Calculations with PBEsol in VASP are used to locate the biaxial strain in the (11-20) plane at which CaZn2P2 (P-3m1) has a mean nearest-neighbour distance of 2.510 Å, within 0.001 Å. Calculations are available only at -1.5, -0.75, 0, +0.75 and +1.5 %.

The search starts at 0 %, where the result is 2.506 Å.

So far the value is too low. It is known that stretching a crystal usually moves its atoms apart. The next run accordingly used +0.75 % and obtained 2.510 Å. The result is close enough to 2.510 Å to lie within the tolerance, so the search stops here.